## Finding the share of O replaced by S at which ZnO (zinc blende) reaches a target lattice parameter a

Which share of O replaced by S gives ZnO (zinc blende) a lattice parameter a of 4.96 Å, within 0.04 Å? Runs with PBE in VASP 6.6.1 are carried out until this is settled. The setup permits calculations at 0, 25, 50, 75 and 100 %, and no other values can be chosen.

We begin at 75 % and obtain 5.24 Å. Too high so far. To find out which way the value moves, we try 100 % and obtain 5.45 Å. The last two runs suggest, by a linear estimate, a setting of about 42 %. The closest one available is 50 %, and it yields 5.03 Å. The value moved toward the target without reaching it. Continuing in the same direction, 25 % gives 4.83 Å. No available setting meets the tolerance. The target of 4.96 Å falls between the results for the neighbouring settings 25 % and 50 %, and the closest result is that of 50 %, namely 5.03 Å. Linear interpolation between the two places the target at about 41 %.